**Identification of a crystal with a specified isotopically pure lattice thermal conductivity at 300 K among crystals of space group R3m**

It is asked which of 15 crystals of space group R3m has an isotopically pure lattice thermal conductivity at 300 K of 59.8 W/(m K), within 2.0 W/(m K). The isotopically pure lattice thermal conductivity at 300 K is calculated with PET-OMAD-S in UPET for one candidate at a time.

Values of the mean atomic mass, known beforehand for every candidate, are collected in the following table.

```
candidate,mean atomic mass (u)
Cd5Se4S,91.00
AlGa2In2Sb5,100.49
AlGa2In2As5,77.07
Ga3In2As2P3,68.16
AlGa3InN5,42.10
GaInN2,53.14
AlGa2In2P5,55.09
ScGaN2,35.67
Ga2In5Sb7,111.85
ZnBeSe2,58.08
Cd5Te2Se3,105.42
GaAlP2,39.66
BaTiO3,46.64
AlGa3InP5,50.58
Si3Sn,50.74
```

The selection makes use of the observation, from earlier results for crystals of space group R3m, that a higher mean atomic mass is mostly accompanied by a lower isotopically pure lattice thermal conductivity at 300 K.

The calculation is first performed for AlGa2In2As5, yielding an isotopically pure lattice thermal conductivity at 300 K of 12.9 W/(m K). A crystal with a lower mean atomic mass is needed because the last value is too low. The choice falls on ScGaN2 (mean atomic mass 35.67 u), which gives 60.4 W/(m K). With this, the crystal that was sought has been found.